# Candidates among sheets that contain selenium for a required minimum direct gap

The task is to find, among 13 sheets that contain selenium, one whose minimum direct gap equals 1.35 eV within 0.06 eV. Each candidate is calculated in turn with VASP at the r2SCAN+D3(BJ) level.

The mean nearest-neighbour distance of each candidate is known from earlier calculations and is listed in the following table.

| candidate | form | mean nearest-neighbour distance (Å) |
|---|---|---|
| GaIn5Se6 | 2 layers | 2.594 |
| GeSnSe2S2 | 2 layers | 2.513 |
| BiSbSe3 | 3 layers | 2.856 |
| BiSb3Te4Se2 | 2 layers | 2.971 |
| Hf3SeS5 | single layer | 2.550 |
| AgBiP2Se6 | single layer | 2.325 |
| TiSn2Se3S3 | 3 layers | 2.527 |
| Ga3In3Se4S2 | single layer | 2.472 |
| MoSe2 | single layer | 2.535 |
| HfSe2 | 4 layers | 2.663 |
| ScInSe3 | single layer | 2.577 |
| Ga3InSe4 | single layer | 2.475 |
| SnSe2 | parallel, Se over Se | 2.711 |

Earlier results for sheets that contain selenium show that a larger mean nearest-neighbour distance mostly goes with a smaller minimum direct gap. This is used to guide the choice of candidates.

The first crystal calculated is Ga3InSe4, with a minimum direct gap of 2.35 eV. As the value lies above the target, SnSe2 is selected, having a larger mean nearest-neighbour distance of 2.711 Å. It gives 1.38 eV. The crystal sought is SnSe2, with a value of 1.38 eV.